At which pressure does the lattice parameter a of Ga6In2Te3Se5 (P3m1) reach 3.979 Å, within 0.003 Å? This section answers the question with vdW-DF-cx calculations in SIESTA. The set of allowed settings is limited to 0, 0.5, 1 and 2 GPa.

We start at 0 GPa. This gives 3.994 Å. We know that pressure usually shortens the lattice parameters. With the current value too high, this points to 1 GPa as the next setting, which gives 3.962 Å. From the last two runs, a linear estimate gives about 0.47 GPa. The run at 0.5 GPa, the nearest setting available, yields 3.979 Å. With this result close enough to 3.979 Å, the search ends after three runs.